The aim is to identify which of 11 crystals that contain germanium has an elastic constant C11 of 227 GPa, within 8 GPa. The elastic constant C11 is calculated for one candidate at a time, using SevenNet-l3i5 in SevenNet 0.13.0.

Earlier calculations provide the formation energy for every candidate, as summarised in the following table.

```
candidate   structure  formation energy (eV/atom)
HfGeSe4        I4_1/a                     -0.6468
HfGeO4           R-3m                     -2.1976
Zn3Si2GeP6       P31m                     -0.1930
NaYGe2O6       P4/mmm                     -2.0675
PdIrGe          P-62m                     -0.3187
GeSn2C            R3m                      0.4009
VWSi3Ge          P4mm                     -0.2819
PdPtGe          P-62m                     -0.4974
Hf2SiGeO8         I-4                     -2.8495
HgGeO3            R32                     -0.9150
ZnCr4GeC2       P-6m2                     -0.1772
```

Among crystals that contain germanium, a higher formation energy has mostly been found together with a lower elastic constant C11 in earlier results, and the search is directed accordingly.

1. The first calculation is carried out for VWSi3Ge and yields an elastic constant C11 of 280 GPa.
2. This is too high, so a crystal with a higher formation energy is chosen next: GeSn2C, with a formation energy of 0.4009 eV/atom. It gives 136 GPa.
3. A linear estimate from the two most recent results puts the target near a formation energy of -0.0306 eV/atom. The nearest remaining candidate is ZnCr4GeC2 (-0.1772 eV/atom), which yields 223 GPa.

The value agrees with the target of 227 GPa within the tolerance, so this crystal is the one being looked for.